# Target volume per atom in crystals of space group I4/mmm

Which of 14 crystals of space group I4/mmm has a volume per atom within 0.30 Å³ of 18.22 Å³? Candidates are calculated one by one with optB88-vdW in VASP 6.6.1.

The candidates and their known mean atomic mass are as follows.

| candidate | mean atomic mass (u) |
|---|---|
| LaMo2B2 | 70.49 |
| CaC2 | 21.37 |
| Ta2O5 | 63.13 |
| Au | 196.97 |
| Ti2Ag | 67.87 |
| NbRe2 | 155.11 |
| Ba3Sn2O7 | 63.45 |
| Cr2Al | 43.66 |
| Hf2Ag | 154.95 |
| NbGe2 | 79.39 |
| HfTi2N3 | 52.71 |
| Zr2Ag | 96.77 |
| LaAu2B2 | 110.89 |
| V7Mn | 51.44 |

Earlier results for crystals of space group I4/mmm show that those with a higher mean atomic mass mostly have a larger volume per atom. This guides the choice of the next candidate.

1. The first candidate is HfTi2N3, with a volume per atom of 10.42 Å³.
2. Below target. Next is Au, chosen for its higher mean atomic mass (196.97 u), with the result 18.19 Å³.

The result matches the target of 18.22 Å³ within the tolerance, so this crystal is the one sought.